Problem: find the pressure at which the density of TiMoN2 (R-3m) reaches 7.60 g/cm³ within 0.01 g/cm³. The density is calculated with PET-OMAD-S in UPET 0.3.1. Runs can be performed at 0, 3, 6 and 12 GPa, and at no other setting.

Starting at 0 GPa, the result is 7.46 g/cm³.

Present result: too low. Relevant relation: pressure raises the density. Next setting: 6 GPa. Result at 6 GPa: 7.60 g/cm³.

The tolerance is met, and no further runs are needed. The search took two runs.